# Target band gap for NaLi2F3 (Immm), varying the pressure

The question is at which pressure the band gap of NaLi2F3 (Immm) comes to 7.80 eV, within 0.03 eV. It is settled by PBE+D3(BJ) calculations run in Quantum ESPRESSO. Geometries come from an earlier relaxation with PBEsol. Runs are possible only at 0, 1.5, 3, 4.5 and 6 GPa.

A first calculation at 0 GPa yields 7.66 eV. The first run used an extreme setting and gave a value that is too low, so only settings on one side remain. Next is 1.5 GPa, which gives 7.82 eV.

Target reached within the tolerance after two runs, so no further runs are needed. Interpolated between runs, the point of exactly 7.80 eV lies near 1.31 GPa.